**Searching crystals that contain silicon for a target minimum direct gap**

Among 13 crystals that contain silicon, we seek one whose minimum direct gap is 5.133 eV, within 0.200 eV. Calculations with PBE0 in the unnamed code check the candidates one at a time. These calculations start from structures that were already relaxed with r2SCAN.

The mean atomic mass of every candidate is already known. The table lists it.

| candidate | structure | mean atomic mass (u) |
|---|---|---|
| CaZnSi2O6 | C2/c | 25.76 |
| Zn2SiGeAs4 | I-4 | 66.40 |
| La2Ag2Si3O10 | I4/mmm | 43.40 |
| HfTiSi2S8 | I-4m2 | 44.92 |
| Li2La2Si3O10 | I4/mmm | 31.53 |
| Zn2SiO4 | Pbam | 31.83 |
| Si4Sn | C2/m | 46.21 |
| Zn2SiGeSb4 | I-4 | 89.81 |
| CaMgSi2O6 | C2/c | 21.65 |
| Zn2SiGeP4 | I-4 | 44.42 |
| Zr3SiO8 | Pmmm | 35.81 |
| K2La2Si3O10 | I4/mmm | 35.31 |
| CaCdSi2O6 | C2/c | 30.47 |

Earlier results for crystals that contain silicon show a pattern. Those with a higher mean atomic mass mostly have a smaller minimum direct gap. This guides the choice of the next candidate.

We start with CaCdSi2O6. The result is 6.407 eV. That is too high. So the next crystal should have a higher mean atomic mass. We pick La2Ag2Si3O10, with 43.40 u. It gives 3.896 eV. Fitting a straight line to the last two results gives a mean atomic mass of about 37.03 u. So Zr3SiO8 is next, at 35.81 u. Its result is 3.595 eV. This goes the wrong way. Zr3SiO8 did not follow the trend, which shows that the mean atomic mass alone does not decide. We continue. To bring the value up, we need a lower mean atomic mass. Li2La2Si3O10 has 31.53 u and gives 6.019 eV. A linear estimate puts the ideal mean atomic mass at about 33.09 u. Among those left, Zn2SiO4 is nearest with 31.83 u. It gives 5.041 eV. The result is within the tolerance of the target value. This crystal is the answer.